Here we search 12 crystals that contain magnesium for one with an effective electron mass of 0.32 mₑ, accepting a deviation of 0.02 mₑ. The calculations, made one candidate at a time, use r2SCAN in VASP 6.6.1. The following table gives the band gap for every candidate. These values were obtained in earlier calculations.

| candidate | band gap (eV) |
|---|---|
| Mg3P2 (Ia-3) | 2.0 |
| Ca2MgS3 (P-3m1) | 3.0 |
| MgCo3O4 (Amm2) | 0.8 |
| MgCdHgTe3 (Imm2) | 1.0 |
| MgCdO2 (R3m) | 1.2 |
| CsMgSb (P4/nmm) | 1.2 |
| Mg2Zn2Te3S (Pmm2) | 1.6 |
| Sr2MgSn2O7 (P-42_1m) | 2.9 |
| Mg2TiO4 (I-42d) | 4.9 |
| MgCdPb2O4 (Pm) | 2.3 |
| MgCdGe2As4 (I-4) | 0.7 |
| Mg5ZnAl4N8 (P1) | 3.0 |

To choose among the candidates, we can draw on earlier results for crystals that contain magnesium. In these, crystals with a larger band gap mostly have a larger effective electron mass. We begin with MgCdO2. Its effective electron mass comes out as 0.24 mₑ. We are below the target, so we look for a larger band gap. The choice falls on Mg2Zn2Te3S, with 1.6 eV, which gives 0.19 mₑ. Against our expectation, Mg2Zn2Te3S takes us further from the target. Evidently the band gap does not determine the result on its own. Since the value is too low, the next candidate should have a larger band gap. We take MgCdPb2O4 (2.3 eV) and find 0.59 mₑ. From a straight line through the last two results we estimate a band gap of about 1.8 eV. The best match among the remaining crystals is Mg3P2 (2.0 eV), for which we find 0.33 mₑ. This is the crystal we were looking for, and the search ends here after four runs.